The task is to find the biaxial strain in the (010) plane at which TiWO4 (Cmmm) has a density of 7.53 g/cm³. A deviation of 0.02 g/cm³ is allowed. Each run is a calculation with PBE, done in the unnamed code. Calculations are available only at -2, -1, 0, +1 and +2 %.

At -2 %, the first calculation gives 7.65 g/cm³.

We have a value that is too high. It is known that stretching a crystal usually lowers its density. This points to -1 % as the next setting. That run gives 7.53 g/cm³. This meets the target of 7.53 g/cm³ within the tolerance. The search took two runs.